Goal: find the biaxial strain in the (001) plane at which the Fermi velocity of V (bcc) reaches 4.077 ×10⁵ m/s, within 0.004 ×10⁵ m/s. Calculations with PBEsol in the unnamed code are used to answer this. We can run at -1, -0.5, 0, +0.5 and +1 %, with nothing in between.

A first run is made at 0 % and gives 4.102 ×10⁵ m/s.
That is too high, and one run does not show which way to move, so a second run goes at -1 %. It gives 4.121 ×10⁵ m/s.
From the last two runs, a linear estimate gives roughly +1.32 %. The closest setting that can be run is +1 %, and it yields 4.037 ×10⁵ m/s.
Results at 0 % and +1 % fall on either side of the target, so the search moves to +0.5 %, between them, and gets 4.075 ×10⁵ m/s.
That is within tolerance, so the search stops here.